Choosing the biaxial strain in the (10-10) plane that gives Hf3Al3C5 (P6_3/mmc) a target volume per atom

Problem: at which biaxial strain in the (10-10) plane does the volume per atom of Hf3Al3C5 (P6_3/mmc) reach 12.351 Å³, within 0.030 Å³? We answer this with PBE calculations in VASP. Calculations are available only at the following settings: -1, 0, +1 and +2 %.

At 0 %, the first result is 11.985 Å³. Recall that stretching a crystal usually gives it more volume. The value so far being too low, the next run takes +2 %, and the result is 12.354 Å³. Since this result is within the tolerance of the target, no further run is needed.